For Ti8Si5Ge3 (Cm), the density depends on the pressure. The aim is to find the setting that gives 5.185 g/cm³ within a tolerance of 0.010 g/cm³, and MACE-MPA-0 calculations in MACE 0.3.16 are used for this. Calculations can be carried out at the following settings only: 0, 2, 4 and 8 GPa.

The search is begun at 0 GPa, where 5.039 g/cm³ is found. It is known that pressure raises the density. With the current value too low, the setting is therefore moved to 4 GPa, and 5.179 g/cm³ is obtained. This value is accepted, as it lies within the tolerance of the target.